The task is to find, among 12 crystals of space group R3m, a crystal whose minimum direct gap is 3.85 eV within 0.08 eV. Calculations with r2SCAN in the unnamed code treat one candidate after another. The structures used here had first been relaxed with PBEsol.

Each candidate's mean atomic mass is already available, as listed here.

| candidate | mean atomic mass (u) |
|---|---|
| TiSnPb2O6 | 67.7 |
| HfSi2N4 | 41.5 |
| ScZnAlO4 | 28.8 |
| HfGeN2 | 69.8 |
| Cu4PbP10 | 51.4 |
| Mg2Zn3O5 | 32.5 |
| Mg2Zn3S5 | 40.5 |
| Mg2Zn3Te5 | 88.3 |
| ZrSi2N4 | 29.1 |
| HfTiCo2Sb2 | 98.0 |
| Mg2Zn3Se5 | 64.0 |
| Al2GaInP4 | 45.3 |

The choice of candidate follows a pattern seen earlier for crystals of space group R3m. Where the mean atomic mass is higher, the minimum direct gap is mostly smaller.

The first candidate is Mg2Zn3Te5, with a minimum direct gap of 1.99 eV. Since the value falls short of the target, Mg2Zn3S5 follows, with a lower mean atomic mass of 40.5 u. It yields 2.99 eV. This is too low, so a crystal with a lower mean atomic mass is next: ScZnAlO4, with 28.8 u. It gives 3.83 eV. This crystal is therefore the one sought, and the search ends after three runs.